# Selection from crystals that contain magnesium by elastic constant C44

Among 10 crystals that contain magnesium, a crystal with an elastic constant C44 of 18 GPa, within 1 GPa, is sought. Each candidate is calculated in turn with PET-MAD-S 1.6 using UPET 0.3.1.

The table lists the volume per atom of the candidates, as obtained in earlier calculations.

| candidate | structure | volume per atom (Å³) |
|---|---|---|
| Y3MgN | Pm-3m | 23.077 |
| Mg2Pb2As3P | R3m | 28.699 |
| MgSnTeC | R3m | 24.733 |
| MgZn3Te2Se2 | P3m1 | 26.667 |
| MgH2 | rutile | 9.994 |
| MgCdHgSe3 | P3m1 | 28.316 |
| Mg2Zn3SeS4 | I-4m2 | 21.403 |
| MgBeSe2 | R-3m | 17.706 |
| Mg3Pb5SeS7 | R3m | 23.533 |
| SrMgCl4 | R-3m | 24.780 |

As a guide, earlier data on crystals that contain magnesium show that the elastic constant C44 is mostly lower for those whose volume per atom is larger. The first candidate is MgH2, with a calculated elastic constant C44 of 40 GPa. Since the value exceeds the target, a crystal with a larger volume per atom is chosen next. This is MgBeSe2, at 17.706 Å³, which gives 39 GPa. The result is too high. The next candidate, SrMgCl4, has a larger volume per atom (24.780 Å³) and gives 25 GPa. A linear estimate based on the last two results points to a volume per atom of about 28.317 Å³, and MgCdHgSe3, the nearest remaining candidate at 28.316 Å³, yields 14 GPa. From a straight line through the last two results, the target corresponds to a volume per atom of about 27.030 Å³. The nearest candidate left is MgZn3Te2Se2, with 26.667 Å³. It gives 18 GPa. The search ends here, since this crystal meets the target within the tolerance.